At which biaxial strain in the (0001) plane does Hf2Ti2NbC5 (R3m) attain an in-plane stress of -4.34 GPa, within a tolerance of 0.80 GPa? Calculations with MACE-MPA-0 in MACE are used to answer this. Runs can be carried out at -1.5, -0.75, +0.75 and +1.5 % only.

Starting at +0.75 %, the value obtained is 3.95 GPa. At this stage the result is too high. It is known that more stretching needs more tensile stress. The search therefore moves to -0.75 %, where the calculated value is -4.13 GPa. This value agrees with the target of -4.34 GPa within the tolerance, so no further run is required.